## Tb3Al (Cu3Au type): uniaxial stress controlled by strain along [111] under uniaxial stress

Question: at which strain along [111] under uniaxial stress does the uniaxial stress of Tb3Al (Cu3Au type) reach -0.97 GPa, within 0.20 GPa? Calculations with PBE in VASP answer it. Only the settings -2, -1, +1 and +2 % are available for runs.

The first run, at +1 %, gives 0.82 GPa. The result so far is too high. As more stretching needs more tensile stress, the search moves to -1 %, which yields -0.87 GPa. This lies within the tolerance of the target, so no further run is needed. Total: two runs.